This section looks at the strain normal to the plane of ZrHfTiN3 (Imm2). We look for the biaxial strain in the (001) plane where it equals 1.062 %, within 0.100 %. All runs use PBEsol in VASP. Only the following settings are possible for the runs: -1.5, -0.75, +0.75 and +1.5 %.

We begin with a run at -0.75 %. It gives 0.553 %.
The value so far is too low. We know that a crystal that is stretched in a plane usually gets thinner across it. So the next run used -1.5 %. It gave 1.124 %.
This is within the tolerance, and the search is finished.
Between the runs, interpolation gives about -1.419 % for exactly 1.062 %.